### Selecting among crystals that contain zirconium by bulk modulus

Using PET-OMAD-S in UPET 0.3.1, the bulk modulus was computed candidate by candidate to find, among 13 crystals that contain zirconium, one at 286 GPa within 7 GPa.

The formation energy of each candidate, known from earlier calculations, is listed below.

```
candidate,structure,formation energy (eV/atom)
Zr3Ti2VC6,C2/m,-0.81
Zr3HfSi4Se2S2,I4mm,-1.23
Zr3Ta2Nb2N7,R3m,-1.50
ZrMoN2,R-3m,-1.13
ZrHfSi2SeS,Imm2,-1.21
ZrSnSe4,I-4,-0.58
ZrHf2N2,R-3m,-1.64
ZrSi3Ge3C,P3m1,0.00
Zr2TiTaSi8,Amm2,-0.65
ZrHf3Si8,Cm,-0.69
ZrTiMo2Si4,Pm,-0.63
Zr3Si2GeN8,Pm,-1.00
Zr5Hf,P6/mmm,-0.02
```

Earlier results for crystals that contain zirconium showed that those with a higher formation energy mostly had a lower bulk modulus. This trend guided the choice of candidates.

The search started with Zr3Ti2VC6 and obtained 242 GPa. The value lay below the target, and the search moved to a lower formation energy. The candidate ZrMoN2, with a formation energy of -1.13 eV/atom, gave 282 GPa. The result met the target of 286 GPa within the tolerance, and this crystal was taken as the one sought.